For TiSi (Pnma), the pressure is varied until the mean nearest-neighbour distance equals 2.4055 Å within 0.0040 Å. Each run is a PBE calculation in VASP. Only the settings 0, 5, 10 and 20 GPa can be run.

Starting at 0 GPa, the calculation gives 2.4865 Å. Status: too high. Because pressure usually brings the atoms closer together, the search moves to 10 GPa, which yields 2.4400 Å. From a straight line through the two latest results, the target falls at roughly 17.4 GPa. The closest available setting is 20 GPa. It yields 2.4033 Å. The target of 2.4055 Å is met within tolerance, and the search stops here.